The mean nearest-neighbour distance of Si3C (R3m) should come to 1.9929 Å (tolerance 0.0008 Å). The thickness of a film with (11-20) faces is varied, and each setting is calculated with MACE-MPA-0 in MACE. We can set up runs at 5, 6.7, 8.3 and 10 Å and at no other setting.

The first setting tried is 10 Å, which gives 2.0036 Å. Too high on the first run, which already used an extreme setting. The remaining choices all lie on one side. Trying 8.3 Å: 1.9987 Å. Continuing past the last setting, 6.7 Å is tried and yields 1.9926 Å. That meets the target: 6.7 Å, with 1.9926 Å, after three runs.

Below are the runs, in the order they were done.

```
thickness (Å),mean nearest-neighbour distance (Å)
10,2.0036
8.3,1.9987
6.7,1.9926
```